## Finding a crystal with a given mean nearest-neighbour distance among crystals of three elements

Here it is shown how one of 11 crystals of three elements can be found with a mean nearest-neighbour distance within 0.020 Å of 2.489 Å. Each calculation is made with PBE+rVV10L in VASP and covers a single candidate.

Each candidate has a known mean atomic mass, and these values are listed in the following table.

```json
[
  {"candidate": "HfMoSe4", "structure": "P4/mmm", "mean atomic mass (u)": 98.4},
  {"candidate": "VCoSi", "structure": "half-Heusler", "mean atomic mass (u)": 46.0},
  {"candidate": "PtSnS4", "structure": "P3m1", "mean atomic mass (u)": 73.7},
  {"candidate": "Ga2AsP", "structure": "P-4m2", "mean atomic mass (u)": 61.3},
  {"candidate": "NaInSe2", "structure": "R-3m", "mean atomic mass (u)": 73.9},
  {"candidate": "TiSnS4", "structure": "Imma", "mean atomic mass (u)": 49.1},
  {"candidate": "TiSiO4", "structure": "F-43m", "mean atomic mass (u)": 23.3},
  {"candidate": "CoIrSi2", "structure": "Pmn2_1", "mean atomic mass (u)": 76.8},
  {"candidate": "SnPb3Te4", "structure": "Pm-3m", "mean atomic mass (u)": 156.3},
  {"candidate": "LiPd2As", "structure": "Heusler", "mean atomic mass (u)": 73.7},
  {"candidate": "VMoSi", "structure": "half-Heusler", "mean atomic mass (u)": 58.3}
]
```

Among crystals of three elements, a higher mean atomic mass has mostly been found together with a larger mean nearest-neighbour distance in earlier results. The search is guided by this rule.

To begin with, the mean nearest-neighbour distance of Ga2AsP is calculated. It is 2.410 Å.

This result is too low, so a crystal with a higher mean atomic mass is chosen next: PtSnS4, whose mean atomic mass is 73.7 u. It gives 2.492 Å.

The target, 2.489 Å, is met within the tolerance, so the search ends with this crystal after two runs.